### Finding the pressure that gives Ga3BP2N2 (P3m1) a chosen density

For Ga3BP2N2 (P3m1), the task is to find the pressure at which the density equals 4.845 g/cm³ to within 0.020 g/cm³. The runs below are r2SCAN calculations done in the unnamed code. Calculations are available at 0, 3, 6, 9 and 12 GPa and at no other settings.

We start at 12 GPa. This gives 4.938 g/cm³. To correct a value that is too high, we use the fact that pressure raises the density. This leads to 6 GPa, and the run gives 4.749 g/cm³.

From the last two runs, a linear estimate gives about 9.0 GPa. The run at 9 GPa, the nearest setting available, yields 4.846 g/cm³. Since this is close enough to 4.845 g/cm³, the search is complete.